**How the biaxial strain in the (110) plane can bring Mn4N (Pm-3m) to a wanted maximum atomic spin moment**

To find out at which biaxial strain in the (110) plane the maximum atomic spin moment of Mn4N (Pm-3m) equals 2.61 μB to within 0.02 μB, a series of LDA calculations was run in the unnamed code. Only the settings -1.5, 0, +1.5 and +3 % were available for the runs.

A first run was made at +3 % and gave 2.82 μB.
Run one used an end setting and came out too high. That leaves settings on one side only. Next is +1.5 %, which gives 2.72 μB.
According to a straight line through the last two points, the target lies at about -0.2 %. The nearest setting that can be used is 0 %, which gives 2.62 μB.
That is within the tolerance, so this run concluded the search.